At which pressure does the volume per atom of TiNb4CN4 (R3m) reach 10.564 Å³, within 0.020 Å³? Calculations with PBE in the unnamed code answer this. The data set covers 0, 2.5, 5 and 7.5 GPa and no other settings.

We start at 0 GPa. This gives 10.685 Å³. Because pressure lowers the volume per atom, a value that is too high calls for a move to 5 GPa. The run with 5 GPa gives 10.511 Å³. The last two runs give a linear estimate of about 3.5 GPa. The next run is at 2.5 GPa, the nearest available setting. It gives 10.596 Å³. There is no setting within the tolerance. The target, 10.564 Å³, lies between the results for 2.5 GPa and 5 GPa. No other setting falls between these two. Of the two, 2.5 GPa is closer, with 10.596 Å³. A linear estimate for the target is about 3.4 GPa.